The task is to identify which of 11 crystals of space group R3m has a band gap of 1.1 eV, within 0.1 eV. The band gap is calculated for one candidate at a time with vdW-DF in SIESTA. The calculations were performed on structures that had been relaxed beforehand with PBEsol.

The table below lists the known mean atomic mass for each candidate.

```
candidate	mean atomic mass (u)
HfSiC2	57.65
MgAlGaO4	26.43
ZrSiC2	35.83
TiCrCo2Sb2	76.87
TaSiC2	58.26
SrZrPd2P2	75.61
InGaZnO4	44.85
YSc2AlN4	32.73
Fe2CoNi2	57.60
B2PN	16.65
CoNi2Cu2	60.68
```

For crystals of space group R3m, earlier results indicate that the band gap is mostly smaller where the mean atomic mass is higher. This trend is used to select the next candidate.

Starting with Fe2CoNi2, the calculation yields a band gap of 0.0 eV. To raise the result, the next crystal has a lower mean atomic mass: ZrSiC2, at 35.83 u. Its calculation gives 1.0 eV. This is the crystal that was sought, and the search ends.